At which strain along [100] under uniaxial stress does the uniaxial stress of Fe2Co6NiSi3 (I4/mmm) come to -1.52 GPa, to within 0.30 GPa? Calculations with MACE-MPA-0 in MACE are used to find out. Calculations are available only at the following settings: -2, -1, +1 and +2 %.

The first run, at +2 %, gives 4.17 GPa. Given that the present value is too high and that more stretching needs more tensile stress, the appropriate next setting is -1 %. It gives -1.60 GPa. This meets the target of -1.52 GPa within the tolerance, and the search stops here. Interpolated between the calculated settings, the point at which the value equals -1.52 GPa lies at about -0.96 %.